The aim is to find the share of Ni replaced by Pt at which the density of states near the Fermi level of Co4Ni3Cu5 (Pmm2) reaches 0.77 states/eV per atom, within 0.01 states/eV per atom. Calculations with r2SCAN in VASP 6.6.1 answer this. The atomic positions and cell shapes were taken from a prior PBE relaxation. The set of possible settings was limited to 0, 33.3, 66.7 and 100 %.

We begin at 0 %. The result is 0.79 states/eV per atom. Since the first setting lies at one end of the range, a result that is too high leaves only one side open. The search moves to 33.3 %. This run gives 0.77 states/eV per atom. The result is within the tolerance. No further runs are needed.